### Which of the crystals of space group C2/m that contain iron has the wanted density

The target is a density of 8.45 g/cm³, within 0.30 g/cm³. There are 13 crystals of space group C2/m that contain iron to choose from. Candidates are calculated one by one, using PBE in VASP 6.6.1. No calculation is needed for the mean atomic mass. It is known for every candidate, as listed.

```
candidate      mean atomic mass (u)
Fe3NiAg2Pt6                   134.4
FeO                            35.9
FeNi4                          58.1
MnFe2CoNi2Pt2                  91.6
Fe3P2O10                       26.0
MnFeS2O8                       25.2
FeNi2Pt                        92.1
Fe4NiPd2Pt                     86.2
FeNi6                          58.3
Sr3CdFe2O6                     48.6
FeWB8                          32.6
MnFe3                          55.6
FeNiPd2O4                      48.9
```

The choice is guided by earlier results. In crystals of space group C2/m that contain iron, the mean atomic mass and the density mostly rise together. A higher mean atomic mass points to a higher density.

The search begins with FeWB8. The density is 6.76 g/cm³.

Too low. The next candidate needs a higher mean atomic mass. That is FeNiPd2O4, at 48.9 u. Its result is 7.49 g/cm³.

A straight line through the last two results puts the target at a mean atomic mass of about 70.3 u. Among the crystals left, FeNi6 comes nearest, at 58.3 u. It gives 8.80 g/cm³.

A linear estimate from the last two results gives a mean atomic mass of about 55.8 u. MnFe3 is nearest among those left. Its mean atomic mass is 55.6 u, and it gives 8.46 g/cm³.

This is the crystal we were looking for.